Share of As replaced by Sb as a control on the Debye temperature of Al5As4P (Imm2)

The task: find the share of As replaced by Sb at which Al5As4P (Imm2) has a Debye temperature of 329.3 K, within 5.0 K. We calculate with PBEsol in VASP. The answer has to come from a fixed set of settings, because runs are possible only at 0, 25, 50, 75 and 100 %.

We begin at 50 %, which gives 349.6 K. The result is above the target. To find the direction, we run at 0 % as well, and obtain 403.4 K. We fit a straight line to the last two runs and read off about 69 %. The run at 75 %, nearest to that, gives 327.6 K. We stop here: 75 % gives 327.6 K, close enough to 329.3 K, and the search takes three runs.